In this exercise, the biaxial strain in the (001) plane is varied until the density of FeCuO2 (C2/m) lies within 0.02 g/cm³ of 5.80 g/cm³. The density is calculated with PBEsol in VASP. Keep in mind that calculations are possible at -1.2, 0, +1.2 and +2.4 % only.

Starting at 0 %, the result is 5.76 g/cm³. So far the result is too low, and it is known that stretching a crystal usually lowers its density. The search therefore continues with -1.2 % and obtains 5.86 g/cm³. Since 5.80 g/cm³ lies between the results for the adjacent settings -1.2 % and 0 %, and neither is within the tolerance, no available setting fits. The best we can report is 0 %, giving 5.76 g/cm³. Linear interpolation between the two suggests about -0.5 %.